**Searching among crystals that contain aluminium for a given minimum direct gap**

Among 12 crystals that contain aluminium, we look for one whose minimum direct gap comes to 3.68 eV, allowing 0.10 eV. The minimum direct gap is obtained with WC in PySCF, candidate by candidate. For the structures themselves, a prior relaxation with PBEsol was used. Already available for all candidates is the mean atomic mass, listed in the following table.

| candidate | structure | mean atomic mass (u) |
|---|---|---|
| LaAlO3 | R-3c | 43 |
| TaAlPb2O6 | P4/mmm | 72 |
| GaAl3N4 | Pm | 26 |
| ScAlN2 | P-4m2 | 25 |
| AlInAsP | P3m1 | 62 |
| GaAl3As4 | Pm | 56 |
| Al5InAs6 | Cm | 58 |
| AlGaIn2N4 | P-42m | 48 |
| AlCuTe2 | I-42d | 86 |
| GaAl3N4 | P-43m | 26 |
| ScAl3N4 | P-43m | 23 |
| Al2SbP | R3m | 52 |

Earlier results for crystals that contain aluminium show that those with a higher mean atomic mass mostly have a smaller minimum direct gap. This trend guides the choice of candidates. The search starts with Al5InAs6. Its minimum direct gap is 1.48 eV. Being too low, the value points to a lower mean atomic mass. Accordingly, ScAl3N4 (23 u) is calculated next, giving 3.63 eV. The crystal sought is therefore this one, found within the tolerance of the target after two runs.